### Which of the crystals of space group Pm has the desired band gap?

Our goal is a band gap of 0.88 eV, within 0.01 eV, and the candidates are 11 crystals of space group Pm. Each is calculated separately with LDA using PySCF. The structures used here were not relaxed with the same method but had been relaxed beforehand with rev-vdW-DF2. The mean atomic mass is already known for every candidate, and the table below lists it.

```
candidate     mean atomic mass (u)
Ge3SnO4                       50.1
Ge7SnTeSe5S2                  75.9
Ge2Sn2TeSe3                   93.4
Ge4SeS3                       58.2
Ge7SnSe5S3                    69.9
Mo4Te3Se4S                    92.9
Sn4Se3S                       93.0
GeSnTeSe                      99.5
Sn4SeS3                       81.2
Ge3SnSe2S2                    69.8
WTeS                         114.5
```

Among crystals of space group Pm, a higher mean atomic mass has mostly gone together with a smaller band gap in earlier results, and the search uses this to decide which candidate to try.

We start with GeSnTeSe, for which the calculation gives 0.28 eV. That result is too low, so a crystal with a lower mean atomic mass comes next: Ge3SnO4, whose mean atomic mass is 50.1 u. It gives 0.90 eV. A straight line through the last two results puts the target at a mean atomic mass of about 51.7 u. Of the candidates left, Ge4SeS3 comes nearest, at 58.2 u, and it gives 0.88 eV. Because this result meets the target of 0.88 eV within the tolerance, this crystal is the one the search was after.